For FeNi2Ge (P4/mmm), runs with SevenNet-0 in SevenNet 0.13.0 were used to locate the biaxial strain in the (001) plane that gives an in-plane stress of 1.407 GPa ± 0.300 GPa. The search is restricted to the computed settings, namely -2, -1, +1 and +2 %.

Starting at +2 %, the value obtained is 2.284 GPa. As more stretching needs more tensile stress, and the value obtained so far was too high, the search continued with -1 %. The result was -1.457 GPa. From the last two points, a linear estimate puts the target at roughly +1.3 %. The nearest setting is +1 %, where the result is 1.229 GPa. This is within the tolerance, and the search ends here.